The task was to find the share of Se replaced by Te that brought the lattice parameter a of HfSeS (P3m1) to 3.713 Å, within 0.004 Å. Calculations were done with PBE+D3(BJ) in VASP 6.6.1. The search was limited to the settings for which runs were possible, namely 0, 33.3, 66.7 and 100 %.

A first run at 0 % gave 3.655 Å.

With the first run at one end of the range and its value too low, the remaining settings all lay on one side. We ran 66.7 % next and obtained 3.713 Å. This met the target of 3.713 Å within the tolerance after two runs in total.